Which of 13 crystals of three elements has a Sommerfeld coefficient of 0.96 mJ/(K²·mol of atoms), to within 0.09 mJ/(K²·mol of atoms)? To answer this, the Sommerfeld coefficient is calculated candidate by candidate with PBEsol+DMFT, using w2dynamics 1.1.5 on the bands of Quantum ESPRESSO 7.5. The structures used here were not relaxed in the present calculations but had previously been relaxed with r2SCAN. The DMFT results are for the paramagnetic state at 600 K. For each candidate, the quasiparticle mass enhancement is already known from previous calculations, as the table shows.

```
candidate,mass enhancement
In3Ni2Au (Cmmm),1.23
Nb2VC3 (P-3m1),1.14
WMoN (Imma),1.09
SrCu3O4 (Cmmm),3.43
TaW2Mo (Heusler),1.02
Ta3MoC4 (Pmmm),1.05
BaTiSe3 (cubic perovskite),1.06
ZrTiN2 (P4/mmm),1.19
LaFeCo (Imma),3.76
SrVO3 (cubic perovskite),1.64
InNiSn (half-Heusler),1.11
TiV3N4 (Pm-3m),1.77
CaVO3 (Pnma),1.69
```

Among crystals of three elements, a larger quasiparticle mass enhancement has in earlier results mostly gone together with a larger Sommerfeld coefficient. The search uses this to decide which candidate to try. As the first candidate we take TiV3N4. Its Sommerfeld coefficient comes out at 3.08 mJ/(K²·mol of atoms). The result is above the target, so we continue with SrVO3, a candidate with a smaller quasiparticle mass enhancement (1.64), and obtain 1.56 mJ/(K²·mol of atoms). This is too high, so the next candidate should have a smaller quasiparticle mass enhancement. We choose In3Ni2Au, whose quasiparticle mass enhancement is 1.23, and obtain 1.40 mJ/(K²·mol of atoms). Since the result lies above the target, we turn to a crystal with a smaller quasiparticle mass enhancement, namely Nb2VC3 at 1.14. It gives 1.21 mJ/(K²·mol of atoms). To bring the value down toward the target, a crystal with a smaller quasiparticle mass enhancement is chosen next: WMoN, at 1.09, which gives 1.26 mJ/(K²·mol of atoms). Contrary to the guiding rule, WMoN moved the result away from the target, indicating that more than the quasiparticle mass enhancement is involved. We continue with the remaining candidates. Because the last result is too high, we move to Ta3MoC4, whose quasiparticle mass enhancement of 1.05 is smaller. The calculation yields 1.02 mJ/(K²·mol of atoms). That agrees with the target of 0.96 mJ/(K²·mol of atoms) closely enough, so this is the crystal in question, and the search stops.